**Which of the crystals that contain rhenium has the wanted Debye temperature**

The task: among 14 crystals that contain rhenium, find one with a Debye temperature of 283.9 K, give or take 10.0 K. Each candidate is calculated separately with PET-OMAD-S, using UPET 0.3.1. The candidates and their known mean atomic mass are as follows.

```
candidate,mean atomic mass (u)
Re3MoO12 (Im-3m),53
Re6WMo (P-6m2),175
ZnAlRe2Mo2 (Cm),109
ReWO6 (P4/mmm),58
TaReMoP3 (P-6),93
VAlRe2 (F-43m),113
Re2Si (I4/mmm),134
ReMoO6 (P6/mmm),47
NaReO4 (I4_1/a),46
Re3MoO12 (P4/mmm),53
RhRe (P4/mmm),145
Re2SiGe (P2_1),118
TaVRe (Imma),139
CrRe2MoO12 (I4/mmm),45
```

Among crystals that contain rhenium, a higher mean atomic mass has mostly gone with a lower Debye temperature in earlier results, which tells us where to look.

We start with TaReMoP3, which gives 430.8 K. That's above the target. Next is TaVRe, whose mean atomic mass is higher at 139 u, and it gives 302.9 K. The last two results define a straight line that meets the target at a mean atomic mass of around 146 u. The nearest remaining crystal is RhRe (145 u), which gives 448.4 K. So RhRe did not behave as the rule of thumb predicts. The mean atomic mass does not tell the whole story, but we continue the search. Since the result exceeds the target, the next candidate has a higher mean atomic mass. This is Re6WMo (175 u), which gives 286.8 K. That matches the target of 283.9 K, so the search ends with this crystal.